Let us find, among 13 crystals of space group P1, one whose density is 5.3 g/cm³ within 0.1 g/cm³. We calculate the candidates one by one with SevenNet-l3i5 in SevenNet. The candidates and their known mean atomic mass are as follows.

| candidate | mean atomic mass (u) |
|---|---|
| LuYSiGeO7 | 43.33 |
| ZrGe2S2O4 | 40.51 |
| Zn2CdSnO4 | 53.23 |
| Zr3HfO8 | 48.35 |
| ZrTiSi2N4O2 | 28.33 |
| ZrHfTi2N4O2 | 45.35 |
| Al5GaWO12 | 30.55 |
| Ge2BiSbTe5 | 123.78 |
| YSc2In2N5 | 47.85 |
| Mg4SiGe2SnO12 | 29.06 |
| Zr3HfS8 | 59.05 |
| Na3LiB4O8 | 15.45 |
| Ga2In2SbN3 | 66.61 |

Among crystals of space group P1, a higher mean atomic mass has mostly gone with a higher density in earlier results, which tells us where to look.

Our first calculation is for Ga2In2SbN3, and it gives a density of 5.9 g/cm³. Since the result exceeds the target, the next candidate has a lower mean atomic mass. This is Zn2CdSnO4 (53.23 u), which gives 5.9 g/cm³. Too high a result points to a lower mean atomic mass, and LuYSiGeO7, at 43.33 u, is calculated next, yielding 5.3 g/cm³. So this crystal is the one we were looking for.